Calculations with PBEsol in Quantum ESPRESSO are used to search 16 films with (100) faces that contain nitrogen for one with an ionisation energy of 5.244 eV, within 0.100 eV. Only one candidate is calculated at a time.

The table below lists the band gap of the candidates, taken from earlier calculations.

<table>
<tr><th>candidate</th><th>crystal structure</th><th>film</th><th>band gap (eV)</th></tr>
<tr><td>AlBN2(100)</td><td>Pmn2_1</td><td>4.2 Å</td><td>2.22</td></tr>
<tr><td>AlGa2As2N(100)</td><td>I-4m2</td><td>3.7 Å</td><td>0.44</td></tr>
<tr><td>La4H3N3(100)</td><td>P2/m</td><td>12.0 Å</td><td>1.39</td></tr>
<tr><td>KH2N(100)</td><td>P4_2/ncm</td><td>7.4 Å</td><td>1.98</td></tr>
<tr><td>Al2GaN3(100)</td><td>Cmc2_1</td><td>14.1 Å</td><td>2.78</td></tr>
<tr><td>LiSiNO(100)</td><td>Pca2_1</td><td>13.0 Å</td><td>3.65</td></tr>
<tr><td>Ga2PN(100)</td><td>Pmn2_1</td><td>3.5 Å</td><td>2.61</td></tr>
<tr><td>In3As2N(100)</td><td>Imm2</td><td>8.0 Å</td><td>0.75</td></tr>
<tr><td>YSc2InN4(100)</td><td>I-4m2</td><td>11.6 Å</td><td>0.99</td></tr>
<tr><td>Sc3In2N5(100)</td><td>C2/m</td><td>18.6 Å</td><td>0.26</td></tr>
<tr><td>GaAlN2(100)</td><td>Pca2_1</td><td>8.2 Å</td><td>2.13</td></tr>
<tr><td>TaNO(100)</td><td>P2_1/c</td><td>4.9 Å</td><td>1.10</td></tr>
<tr><td>GaAl3N4(100)</td><td>Pmn2_1</td><td>6.3 Å</td><td>2.54</td></tr>
<tr><td>Sc2AlIn2N5(100)</td><td>–</td><td>9 Å, Al at the surface</td><td>0.22</td></tr>
<tr><td>Y2Sc3N5(100)</td><td>C2/m</td><td>19.0 Å</td><td>0.31</td></tr>
<tr><td>Sc3Ga2N5(100)</td><td>C2/m</td><td>13.5 Å</td><td>0.85</td></tr>
</table>

The selection is guided by earlier results for films with (100) faces that contain nitrogen, in which a larger band gap mostly accompanies a higher ionisation energy. The search is begun with Y2Sc3N5(100), for which 3.091 eV is obtained. The value lies below the target. A candidate with a larger band gap is therefore needed, and GaAl3N4(100), with 2.54 eV, is calculated, giving 5.901 eV. A straight line through the last two results puts the target at a band gap of about 2.02 eV. Of the remaining candidates, KH2N(100) comes nearest (1.98 eV), and it gives 3.236 eV. Drawing a straight line through the two most recent results places the target near a band gap of 2.40 eV. The candidate closest to this is AlBN2(100) (2.22 eV), which yields 5.285 eV. This crystal is therefore the one sought, and the search is ended.